Among 13 crystals of space group P-43m, we want one with a band gap of 0.787 eV, accepting a deviation of up to 0.070 eV. The candidates are run one by one with PBE+D3 in CP2K. The following table lists the mean atomic mass of each candidate, known before the search.

```
candidate,mean atomic mass (u)
Al4SbAs3,57
Si3SnC4,31
Na3Li5Se4,35
Si3C5,18
GaIn3Sb4,113
CuAg3I4,112
B4SbAs3,49
GaIn3N4,59
In4SbAs3,101
Cd3HgTe4,131
SiSn3C4,54
Ga4SbAs3,78
SrLiIn3P4,63
```

Among crystals of space group P-43m, a higher mean atomic mass has mostly gone together with a smaller band gap in earlier results. That trend helps decide which candidate to try next.

The search begins with Si3C5, with a band gap of 1.443 eV. The result is above the target, which points to a crystal with a higher mean atomic mass. Next is B4SbAs3 (49 u), giving 1.063 eV. A linear estimate from the two most recent results gives a mean atomic mass of about 72 u. The nearest remaining crystal is Ga4SbAs3, with 78 u, and it gives 0.000 eV. The last two results define a straight line that reaches the target at a mean atomic mass of about 57 u. Among those left, Al4SbAs3 is closest (57 u), and its result is 0.822 eV. This crystal is the one we were looking for, so the search stops here.